Searching crystals that contain copper for a given formation energy

The task is to find, among 14 crystals that contain copper, one whose formation energy is -2.04 eV/atom within 0.03 eV/atom. The formation energy comes from PBE calculations in SIESTA, run for one candidate at a time.

The mean nearest-neighbour distance of each candidate is already known from earlier calculations:

| candidate | mean nearest-neighbour distance (Å) |
|---|---|
| MgCu2SiSe4 (Pmn2_1) | 2.394 |
| Ta2InCuO6 (R32) | 2.100 |
| Mg2ZnCu3 (R-3m) | 2.642 |
| In2CuSn (P-3m1) | 2.893 |
| TiCu (R-3m) | 2.710 |
| ScAl6Cu6 (Immm) | 2.580 |
| CuIr (P4/mmm) | 2.665 |
| Co2NiCu (I4/mmm) | 2.458 |
| CuBi (NiAs type) | 2.735 |
| NiCu2 (I4/mmm) | 2.521 |
| Cu3Au (Fm-3m) | 2.611 |
| Al5NiCu4 (C2/m) | 2.463 |
| NiCu2Ag (P4mm) | 2.528 |
| CuRu3 (P-6m2) | 2.633 |

The choice follows a trend seen in earlier results for crystals that contain copper: those with a larger mean nearest-neighbour distance mostly have a higher formation energy as well.

The first candidate is CuIr, with a formation energy of 0.28 eV/atom. To bring the value down, the next candidate has a smaller mean nearest-neighbour distance: Ta2InCuO6 (2.100 Å). The result is -2.02 eV/atom. That matches the target within the tolerance, so the search stops with this crystal.